# Search among crystals that contain tungsten for a crystal with a prescribed maximum zone-centre phonon frequency without LO shift

Among 8 crystals that contain tungsten, one with a maximum zone-centre phonon frequency without LO shift of 198 cm⁻¹, within 20 cm⁻¹, was sought. The maximum zone-centre phonon frequency without LO shift was calculated for one candidate at a time with VASP at the PBEsol level. Values of mean nearest-neighbour distance from earlier calculations are collected below for all candidates.

| candidate | structure | mean nearest-neighbour distance (Å) |
|---|---|---|
| AlRh2W | P4/mmm | 2.6044 |
| Ga3W | I4/mmm | 2.6755 |
| Pt3Ru3W2 | P-6m2 | 2.7029 |
| Li2ZrWO6 | P4/m | 2.0199 |
| InRu2W | Heusler | 2.7090 |
| AlWS4 | Cmmm | 2.3452 |
| WMoGe | R3m | 2.6633 |
| Sr2ZnWO6 | I4/m | 2.0682 |

Earlier results for crystals that contain tungsten show that those with a larger mean nearest-neighbour distance mostly have a lower maximum zone-centre phonon frequency without LO shift. This is used to guide the choice of candidates.

1. A first calculation for AlRh2W gave 346 cm⁻¹.
2. The value exceeds the target. Accordingly, InRu2W, whose mean nearest-neighbour distance is larger at 2.7090 Å, was calculated next and yielded 210 cm⁻¹.

This crystal meets the tolerance and is recorded as the result of the search, which required two runs.